Finding the strain along [0001] under uniaxial stress that gives AlInCu2O4 (R-3m) a chosen minimum direct gap

Calculations with PBEsol in VASP seek the strain along [0001] under uniaxial stress at which the minimum direct gap of AlInCu2O4 (R-3m) equals 1.137 eV, within 0.010 eV. Calculations are available only at 0, +1, +2 and +3 %.

The first run, at 0 %, gives 1.288 eV. A result that is too high at an extreme setting leaves settings on one side only. The search therefore continued with +2 %. This run gave 1.138 eV. The value is within the tolerance of the target, so the search stopped.